**Exercise: setting the minimum direct gap of SrHfAl2O6 (Imm2) by changing the strain along [100] under uniaxial stress**

Here the task is to tune the strain along [100] under uniaxial stress until the minimum direct gap of SrHfAl2O6 (Imm2) is 5.933 eV, within 0.006 eV. The runs are done with HSE06@PBE in GPAW. The atomic positions and cell shapes were relaxed with PBE first. In this exercise, calculations are limited to -4.5, -3, -1.5 and 0 %.

At 0 %, the first calculation gives 5.883 eV.

With -1.5 %, the next run gives 5.931 eV. This is the only direction left, because the first run used the last setting at one end of the range and its value was too low. This is within the tolerance, so the search ends here.